The question was at which biaxial strain in the (0001) plane the in-plane stress of Sc4In3N7 (R-3m) would reach -8.9 GPa, within 0.8 GPa. Calculations with PET-OMAD-S in UPET were used to answer it. Calculations could be performed at -2, -1, +1 and +2 %, and at these settings alone.

The first run, at -1 %, gave -4.5 GPa. The value obtained so far was too high. Since more stretching needs more tensile stress, the next run used -2 %, which gave -9.1 GPa. Since the value was within the tolerance, the search concluded, having required two runs in all.